**Selecting a crystal by elastic constant C12 among crystals of space group P-3m1**

The aim is to find, among 15 crystals of space group P-3m1, one with an elastic constant C12 of 129.42 GPa, within 4.00 GPa. Candidates are calculated one at a time with PET-OMat-S in UPET 0.3.1. Each candidate's volume per atom, known from earlier calculations, is given in the following table.

| candidate | volume per atom (Å³) |
|---|---|
| B2PN | 7.8 |
| Cu2AuBi3 | 23.4 |
| MgSb2C2 | 18.9 |
| Hf4BS2N | 15.2 |
| VFe2N3 | 8.4 |
| CoCu | 11.3 |
| Hf4In2BO | 18.2 |
| Ti4BS2N | 12.7 |
| AlGa2Co2 | 13.8 |
| Al2CuRu3 | 13.3 |
| Y2AlN3 | 12.6 |
| Ta2NbP3 | 16.3 |
| LaMg2Ge2 | 25.4 |
| Cd2SnS3 | 22.2 |
| FeNiTe2 | 17.8 |

In earlier results for crystals of space group P-3m1, crystals with a larger volume per atom mostly show a lower elastic constant C12, and the candidates are chosen accordingly. First, Cu2AuBi3 is calculated, giving 63.76 GPa. Too low. Next comes MgSb2C2, whose volume per atom is smaller at 18.9 Å³, and it gives 52.57 GPa. Contrary to the rule of thumb, the value for MgSb2C2 is further from the target, so more than volume per atom matters. The search proceeds. Hf4BS2N follows, as its volume per atom of 15.2 Å³ is smaller and the last result was too low. The result is 90.98 GPa. From a linear estimate through the last two results, the target lies near a volume per atom of 11.5 Å³. The closest remaining candidate is CoCu, at 11.3 Å³, giving 135.80 GPa. The last two results, joined by a straight line, suggest a volume per atom near 11.9 Å³. Next is Y2AlN3 (12.6 Å³), the closest remaining, with 131.42 GPa. With the target of 129.42 GPa met within the tolerance, this crystal is the one that was looked for.